**A crystal with a prescribed volume per atom from among crystals of space group R3m**

Among 11 crystals of space group R3m, I looked for one with a volume per atom of 28.98 Å³ within 0.90 Å³, calculating the volume per atom with optB88-vdW in CP2K 2026.2 for one candidate at a time.

The following table lists the mean atomic mass, already known for every candidate.

| candidate | mean atomic mass (u) |
|---|---|
| NbS2 | 52.34 |
| InB4N5 | 22.81 |
| MgGaInO4 | 38.98 |
| TiWC | 81.24 |
| GeBi2Te4 | 143.00 |
| GeSnBi2Te5 | 138.59 |
| LaYCF | 64.71 |
| NbTe2 | 116.04 |
| InSnPBr | 86.10 |
| NbSe2 | 83.62 |
| Ga2In3As5 | 85.85 |

For crystals of space group R3m, previous results indicate that the volume per atom is mostly larger when the mean atomic mass is higher. This guided my selection. The first candidate was Ga2In3As5, for which I obtained a volume per atom of 27.70 Å³. That is too low. Moving to a higher mean atomic mass, I calculated InSnPBr, whose mean atomic mass is 86.10 u, and found 28.37 Å³. This agrees with 28.98 Å³ within the tolerance, so no further candidates needed to be examined.